Suppose we need the band gap of Li2TaNbO6 (Amm2) to be 3.371 eV, within 0.004 eV. We find the biaxial strain in the (100) plane that achieves this by calculating with PBEsol in VASP at one setting after another. The available settings are -1.5, -0.75, 0, +0.75 and +1.5 %. Any answer therefore has to be one of these values.

At 0 %, the starting point, the calculation yields 3.390 eV.
That is higher than we want. One run alone does not show which way the setting should change, so a second run follows at +1.5 %, giving 3.432 eV.
A straight line through the last two runs reaches the target at about −0.68 %. The nearest available setting is −0.75 %, which gives 3.370 eV.
This meets the target within the tolerance, and the search stops here. All together, three runs were made.